How the biaxial strain in the (0001) plane sets the density of BPO4 (P3_121)

In this example, the question is at which biaxial strain in the (0001) plane the density of BPO4 (P3_121) reaches 2.886 g/cm³, within 0.007 g/cm³. To answer it, we run calculations with PBEsol in VASP 6.6.1. For this question, the allowed settings are 0, +1, +2 and +3 %. A run at any other setting is not possible.

The first calculation, at 0 %, gives 3.022 g/cm³.

So far the value is too high. Since stretching a crystal usually lowers its density, the next setting should lie on the side this points to, so we try +1 %. It gives 2.974 g/cm³.

Next, we draw a straight line through the last two points. It meets the target near +2.8 %, so we run at +3 %, the closest setting, and get 2.882 g/cm³.

This result is close enough to the target of 2.886 g/cm³, and the search stops here after three runs.